### A crystal with a target ionisation energy among films that contain aluminium

The target is an ionisation energy of 6.9 eV, within 0.1 eV, among 15 films that contain aluminium. Each candidate's ionisation energy is calculated in turn with PBE+D3 in SIESTA. The crystal structures had been relaxed with PBEsol before these calculations.

The band gap for each candidate, from earlier calculations:

\begin{tabular}{lrrr}
\hline
candidate & crystal structure & film & band gap (eV) \\
\hline
AlGa2AsP2(11-20) & P3m1 & 7.8 Å & 1.191 \\
Al3Ga2SbAs4(11-20) & R3m & 8.2 Å & 0.937 \\
Al2In3As5(100) & Imm2 & 4.2 Å & 1.732 \\
AlSb(110) & zinc blende & 8.7 Å & 0.719 \\
Al2O3(100) & C2/m & 11.5 Å & 4.422 \\
AlBN2(11-20) & R3m & 8.5 Å & 2.361 \\
AlGa4Sb5(11-20) & R3m & 4.3 Å & 1.141 \\
AlAs(110) & zinc blende & 14.1 Å & 0.835 \\
LaAlO3(11-20) & R-3c & 8.0 Å & 3.866 \\
AlGaInN3(001) & P2\_1 & 4.9 Å & 1.385 \\
Al3Ga2As3P2(100) & Imm2 & 5.9 Å & 0.196 \\
AlInCdO4(11-20) & R3m & 6.6 Å & 1.354 \\
Al2GaInSb4(010) & Cm & 8.8 Å & 0.747 \\
Al2Ga2InP5(100) & Imm2 & 7.8 Å & 1.114 \\
InAlN2(11-20) & P3m1 & 9.9 Å & 1.141 \\
\hline
\end{tabular}

The choice of candidates rests on earlier results for films that contain aluminium: those with a larger band gap mostly have a higher ionisation energy.

The search begins with Al3Ga2SbAs4(11-20), whose ionisation energy is 4.9 eV. Below the target. Al2O3(100) has a larger band gap, 4.422 eV, and gives 7.0 eV. This crystal is the one being sought, so the search ends after two runs.